At what pressure does the volume per atom of Ge (P6_3/mmc) reach 23.475 Å³, within 0.100 Å³? This is determined by calculations with PBE in GPAW. Runs can be carried out at the following settings only: 0, 1.5, 3 and 6 GPa.

A first run is made at 0 GPa. It gives 23.971 Å³.
The value obtained is too high. Physically, pressure lowers the volume per atom. The search accordingly proceeds to 1.5 GPa, with a result of 23.418 Å³.
The target is 23.475 Å³, and this result falls within the tolerance. The search ends after two runs.
An interpolation between the runs places the exact target of 23.475 Å³ at about 1.35 GPa.